**Minimum direct gap of Y2TaN3O (Immm) as a function of pressure**

The pressure at which the minimum direct gap of Y2TaN3O (Immm) comes to 1.240 eV, within 0.008 eV, is sought. Calculations were performed with N12-SX in VASP. Relaxation of the crystal structures had been carried out with HSE06 in advance. No settings other than 0, 5, 10 and 15 GPa were considered in the calculations.

The first run, at 15 GPa, gives 1.183 eV. A value that was too low was obtained in the first run, which used one of the two extreme settings. The remaining candidates all lay on one side, and 10 GPa was taken next. The result was 1.237 eV. The target 1.240 eV is thereby reached within the tolerance, and no further runs were made.